## Finding the biaxial strain in the (001) plane at which GaAlAs2 (P-4m2) has a given volume per atom

Exercise: at which biaxial strain in the (001) plane does the volume per atom of GaAlAs2 (P-4m2) reach 23.11 Å³, within 0.05 Å³? We answer this with calculations using PBE in Quantum ESPRESSO 7.5. The allowed settings are -2, -1, 0, +1 and +2 %. We cannot run a calculation at any other setting.

First, a run at 0 %. This gives 23.63 Å³.

The value so far is too high. We know that stretching a crystal usually gives it more volume. So the next setting is -2 %, on the side this points to. It gives 23.12 Å³.

That is within the tolerance, and no further run is needed.